The task is to find, among 14 crystals that contain niobium, one with a density of states near the Fermi level of 0.244 states/eV per atom, within 0.040 states/eV per atom. Candidates are calculated one by one with PBE in ABINIT. From earlier calculations, the mean nearest-neighbour distance is known for every candidate. It is listed below.

```
candidate,mean nearest-neighbour distance (Å)
NbAl2Ru3 (P-3m1),2.62
Nb2CO (P3m1),2.03
TiNbSi2 (P-6m2),2.68
NbCu (WC type),2.77
TaNb (P4/mmm),2.77
NbPtIrW (Pmm2),2.78
Nb2AsC (P6_3/mmc),2.34
NbP (NiAs type),2.54
NbRu (P4/mmm),2.76
YNb (R-3m),3.21
Ta2NbCN2 (Amm2),2.11
NbMo3 (Cmmm),2.73
TiNb5 (P2/m),2.82
NbN (zinc blende),2.06
```

Earlier results for crystals that contain niobium show a trend. Those with a larger mean nearest-neighbour distance mostly have a higher density of states near the Fermi level. This guides the choice.

NbCu is calculated first. It gives 0.840 states/eV per atom.

The last result is too high. So a crystal with a smaller mean nearest-neighbour distance is next: Nb2AsC, with 2.34 Å. It gives 0.372 states/eV per atom.

A straight line through the last two results puts the target at a mean nearest-neighbour distance of about 2.22 Å. Of the candidates left, Ta2NbCN2 comes nearest, at 2.11 Å. It gives 0.238 states/eV per atom.

The tolerance is met, so this is the crystal we wanted.